At which pressure does MnNF (Pmn2_1) have a lattice parameter a of 2.854 Å, within 0.001 Å? We answer this question with r2SCAN calculations in VASP 6.6.1. Our runs are limited to the settings 0, 2, 4 and 8 GPa.

We start at 0 GPa and obtain 2.868 Å. The current value is too high, and pressure usually shortens the lattice parameters. The next setting is therefore 2 GPa. It returns 2.860 Å. A straight line through the last two runs reaches the target at about 3.5 GPa. The nearest available setting is 4 GPa, which gives 2.854 Å. This lies within the tolerance of the target, so the search ends after three runs.

To keep track of the steps, the table below sets out every run in the order in which it happens.

```
pressure (GPa)  a (Å)
0               2.868
2               2.860
4               2.854
```